Which of 8 films with (100) faces reaches an ionisation energy of 7.1 eV, within 0.1 eV? Candidates are calculated one after another with PBE in ABINIT 10.8.3. Earlier calculations provide the following band gaps for the candidates.

```
candidate      crystal structure                     film  band gap (eV)
AlGa4P5(100)               I-4m2                    3.9 Å           1.96
HfTiO4(100)                 P2_1                    4.9 Å           2.73
LiAgF2(100)               Pmn2_1                    7.8 Å           1.27
MgZnF4(100)              P-42_1m                    7.1 Å           4.58
Li4AgCl5(100)             I4/mmm                    7.5 Å           3.09
Al2O3(100)                     –  12 Å, Al at the surface           4.26
AlB2N3(100)                I-4m2                    6.8 Å           1.46
In3SbP2(100)                Imm2                    8.7 Å           1.05
```

Among films with (100) faces, a larger band gap has mostly gone with a higher ionisation energy in earlier results. The search uses this to choose candidates.

Starting with AlB2N3(100), the calculated ionisation energy is 5.4 eV. The result is below target. Next is Li4AgCl5(100), with a larger band gap of 3.09 eV, giving 6.3 eV. A straight-line estimate gives a band gap of about 4.54 eV. Of the remaining candidates, MgZnF4(100) at 4.58 eV is nearest. Result: 8.9 eV. Al2O3(100) follows, chosen for its smaller band gap of 4.26 eV. Result: 6.9 eV. Search closed without a match after four runs. The results so far and the search rule indicate that the wanted crystal should have a band gap between 4.26 eV and 4.58 eV. None of the untried candidates falls in that interval. Closest result: Al2O3(100), at 6.9 eV.